Target: a mean nearest-neighbour distance of 2.08 Å, tolerance 0.02 Å, among 10 crystals that contain carbon. The calculations use HSE06 in the unnamed code and treat one candidate at a time. The table gives the known mean atomic mass of each candidate.

```
candidate     structure  mean atomic mass (u)
V6CN2             P-31m                  38.4
CuCSN               R3m                  30.4
Nb2GaC             R-3m                  66.9
ZrHf2SiC4          P3m1                  65.5
ZrHfCN              R3m                  73.9
Co4BC              Fdd2                  43.1
Ti5NbC3            P31m                  40.9
Zr4C3O             Cmmm                  52.1
Hf6Ta2Si2GeC         C2                 131.1
Si2GeC               Cm                  35.2
```

For crystals that contain carbon, earlier results link a higher mean atomic mass to a larger mean nearest-neighbour distance in most cases. The search uses this to pick candidates.

For Hf6Ta2Si2GeC, the first candidate, the calculation gives 2.63 Å.

The value is too high. Next comes Nb2GaC, with a lower mean atomic mass of 66.9 u, and it gives 2.34 Å.

The result exceeds the target. We move to a lower mean atomic mass and pick Ti5NbC3 (40.9 u), which gives 2.11 Å.

The last two results, joined by a straight line, call for a mean atomic mass near 37.5 u. Among the candidates left, V6CN2 at 38.4 u comes nearest and gives 1.97 Å.

No candidate is left to try in the range that matters. The rule guiding the search, together with the results so far, puts the mean atomic mass of the wanted crystal between 38.4 u and 40.9 u. The closest value so far is 2.11 Å, for Ti5NbC3. The search ends here.